Calculations with PBEsol in Quantum ESPRESSO 7.5 were performed for one candidate at a time, to identify which of 13 cadmium-doped crystals has a change in volume per atom of 1.32 % within 0.10 %. The table below lists the distance to the site's neighbours of each candidate as known from earlier calculations.

| candidate | crystal structure | defect | mean distance to neighbours (Å) |
|---|---|---|---|
| CuAu3 | P4/mmm | Cd-doped, cell of 32 atoms | 2.7956 |
| Ti4O5 | I4/m | Cd-doped, cell of 36 atoms | 2.2072 |
| TiPd2WSi4 | P4/mmm | Cd-doped, cell of 32 atoms | 2.8852 |
| AlCuO2 | R-3m | Cd-doped, cell of 28 atoms | 2.2096 |
| TaCu3S4 | P-43m | Cd-doped, cell of 32 atoms | 2.5737 |
| AlIn3As4 | P-43m | Cd-doped, cell of 32 atoms | 2.6087 |
| ScGaN2 | R-3m | Cd-doped, cell of 28 atoms | 2.3001 |
| MgPd5P | P4/mmm | Cd-doped, cell of 28 atoms | 2.8122 |
| ScAlN2 | P-3m1 | Cd-doped, cell of 48 atoms | 2.2425 |
| LaIn5Rh | P4/mmm | Cd-doped, cell of 28 atoms | 3.2700 |
| InPt3 | Cu3Au type | Cd-doped, cell of 32 atoms | 2.8247 |
| AlRu | CsCl type | Cd-doped, cell of 32 atoms | 2.6405 |
| AlGaMo6 | Pm-3 | Cd-doped, cell of 32 atoms | 2.7967 |

The choice of candidates relied on earlier results for cadmium-doped crystals, in which the change in volume per atom is mostly smaller where the distance to the site's neighbours is larger. The search starts with Cd-doped InPt3, which gives -0.10 %. This is below the target, so a crystal with a smaller distance to the site's neighbours was chosen next: Cd-doped TaCu3S4, whose distance to the site's neighbours is 2.5737 Å. It gives 2.75 %. The linear estimate from the last two results is a distance to the site's neighbours of about 2.6996 Å. The closest remaining candidate is Cd-doped AlRu, with 2.6405 Å, and it yields 1.40 %. With this result within the tolerance, the search is complete. It required three runs.